Question: what pressure gives Ni4Si3Ge (P2_1) a lattice parameter a of 5.324 Å, within 0.003 Å? The runs below use PBE as implemented in SIESTA. The settings I can compute are limited to 0, 2, 4, 6 and 8 GPa.

The first run, at 4 GPa, gives 5.340 Å. Result so far: too high. It is known that pressure usually shortens the lattice parameters, which points to 6 GPa. That run gives 5.325 Å. It matches the target of 5.324 Å within the tolerance. Search complete.